### Finding the biaxial strain in the (001) plane that gives MgHgS2 (P-4m2) a chosen mean nearest-neighbour distance

Using r2SCAN in VASP 6.6.1, we search for the biaxial strain in the (001) plane at which the mean nearest-neighbour distance of MgHgS2 (P-4m2) equals 2.4767 Å, give or take 0.0009 Å. Since calculations could be done at -2, -1, 0, +1 and +2 % only, the question must be answered among these values.

At -1 %, the starting point, the result is 2.4743 Å. The value so far is too low. Since stretching a crystal usually moves its atoms apart, the next setting to try is +1 %, which gives 2.4834 Å. The target is bracketed by -1 % and +1 %, so we run at 0 % next and find 2.4787 Å. Neither -1 % nor 0 % gives a result within the tolerance, although 2.4767 Å lies between their results and the two are adjacent settings. The best we can report is 0 %, with 2.4787 Å. A linear estimate places the target near -0.5 %.